This search looks for the biaxial strain in the (0001) plane at which the strain normal to the plane of BiFeO3 (R3c) comes to 0.63 %, within 0.10 %, using PBEsol in VASP 6.6.1. The search is limited to the settings -1.5, -0.75, +0.75 and +1.5 %.

We start at +1.5 % and obtain -1.23 %. Because a crystal that is stretched in a plane usually gets thinner across it, a result that is too low points to +0.75 % as the next setting. That run gives -0.64 %. A linear estimate from the last two runs puts the target near -0.86 %. We run at -0.75 %, the closest available setting, and obtain 0.68 %. The result matches the target of 0.63 % within the tolerance, and the search stops after three runs.